A target effective electron mass among crystals of space group Pm that contain nitrogen

For 13 crystals of space group Pm that contain nitrogen, the question is which one has an effective electron mass of 0.108 mₑ, give or take 0.020 mₑ. The effective electron mass of each candidate is calculated in turn with r2SCAN in VASP 6.6.1. Each candidate's minimum direct gap comes from earlier calculations and is shown in the following table.

| candidate | minimum direct gap (eV) |
|---|---|
| La2Sc2N3F3 | 2.4 |
| Si4GePbN8 | 2.1 |
| GaInB2N4 | 1.0 |
| Sc2AlIn3N6 | 2.2 |
| Ga3In2B3N8 | 0.7 |
| AlIn3N4 | 0.7 |
| HfSi3Ge2N8 | 3.1 |
| YAlIn2N4 | 1.3 |
| ZnGa2SnN4 | 0.6 |
| Si3Ge3N8 | 3.9 |
| YScAlN3 | 1.0 |
| B4PN3 | 1.9 |
| ZrSi3Ge2N8 | 2.9 |

Within crystals of space group Pm that contain nitrogen, earlier results point to a larger effective electron mass for those with a larger minimum direct gap, in most cases. This serves as a guide in the search.

1. For Sc2AlIn3N6, the first candidate, the result is 0.412 mₑ.
2. With the result too high, Ga3In2B3N8 follows, having a smaller minimum direct gap of 0.7 eV. It gives 0.300 mₑ.
3. The result exceeds the target. Moving to a smaller minimum direct gap, the next candidate is ZnGa2SnN4 (0.6 eV), which gives 0.109 mₑ.

The search ends here, since this crystal meets the target of 0.108 mₑ.